Selection of a crystal with a target Debye temperature from crystals that contain iron

From a set of 12 crystals that contain iron, a crystal with a Debye temperature of 347 K, allowing a deviation of 5 K, is to be found. Each candidate is calculated individually in UPET 0.3.1 at the PET-OMat-S level. Values of volume per atom from earlier calculations are given for each candidate in the following table.

| candidate | structure | volume per atom (Å³) |
|---|---|---|
| MnFe2Ni3 | C2/m | 11.426 |
| Fe2CoRh | Heusler | 12.645 |
| MnFe6Pt | P4/mmm | 12.047 |
| MnFe2Co2Ni7 | Pmmm | 11.087 |
| YTiFe4 | F-43m | 14.428 |
| FeRu6Sb | P4/mmm | 14.223 |
| Zr2FeRuSe2 | R3m | 17.822 |
| Fe3PdIr3 | R3 | 13.618 |
| Mn2Fe3Ni3 | Pmm2 | 11.073 |
| FeNi2 | P-6m2 | 11.066 |
| LaAl2FeO6 | Fm-3m | 10.544 |
| Fe2Co3Ge | P-3m1 | 11.669 |

In earlier results for crystals that contain iron, the Debye temperature is mostly lower when the volume per atom is larger. The selection of candidates is based on this.

The first candidate is MnFe2Ni3, for which a Debye temperature of 427 K is obtained.

A larger volume per atom is sought in the next candidate because the last result lies above the target. This leads to Fe3PdIr3, with 13.618 Å³, which gives 344 K.

The target is thereby met within the tolerance, and this crystal is taken as the one looked for.